## Matching a wanted band gap within crystals of space group I-42d

Which of 13 crystals of space group I-42d has a band gap of 0.882 eV, within 0.100 eV? Candidates are calculated one at a time, using PBE in SIESTA. The mean atomic mass of all candidates is already at hand:

| candidate | mean atomic mass (u) |
|---|---|
| InAgS2 | 72 |
| MgSiN2 | 20 |
| Si2PbN4 | 46 |
| CuSnP2 | 61 |
| BeSiN2 | 16 |
| ZnBeO2 | 27 |
| GaCuS2 | 49 |
| Zn2SiO4 | 32 |
| CO2 | 15 |
| LaY3Al8 | 52 |
| InCuSe2 | 84 |
| Ga2BiSb | 118 |
| La2CdS4 | 74 |

The choice is guided by earlier results for crystals of space group I-42d. There, a higher mean atomic mass usually means a smaller band gap.

First up: LaY3Al8, with a calculated band gap of 0.000 eV.

The result falls short of the target. So the search moves to a lower mean atomic mass, picking Si2PbN4 (46 u). The result is 0.824 eV.

This is the crystal sought. The search ends.